## Finding the strain along [111] under uniaxial stress that gives SiGe5N8 (F-43m) the wanted density

The question for this entry: at which strain along [111] under uniaxial stress does the density of SiGe5N8 (F-43m) reach 5.813 g/cm³, within 0.010 g/cm³? We answer it with PET-OMat-S calculations in UPET 0.3.1. Calculations can be done at 0, +1.5, +3 and +4.5 %, and at no other setting.

Our first setting is 0 %. It gives 6.018 g/cm³.
Our last value was too high, and since stretching a crystal usually lowers its density, we know where to look next. The run at +1.5 % gives 5.949 g/cm³.
A straight line through the last two runs reaches the target at about +4.5 %. The nearest setting we can use is +4.5 %, and it gives 5.806 g/cm³.
That meets the target of 5.813 g/cm³ within the tolerance, so no further runs are needed.